At which biaxial strain in the (0001) plane does the mean nearest-neighbour distance of AlSb (wurtzite) come to 2.6599 Å, give or take 0.0010 Å? We answer this with MACE-MPA-0+D3(BJ) runs in MACE. The available settings are limited to -1.5, -0.75, 0, +0.75 and +1.5 %, and the answer must be sought among these.

At 0 % the first run comes out at 2.6575 Å.

+0.75 % is the next setting to try, since the current value is too low and stretching a crystal usually moves its atoms apart. It comes out at 2.6630 Å.

So the available settings skip over the target: 0 % and +0.75 % are adjacent, their results straddle 2.6599 Å, and both are outside the tolerance. Closest is 0 % at 2.6575 Å. Linear interpolation between them suggests about +0.33 %.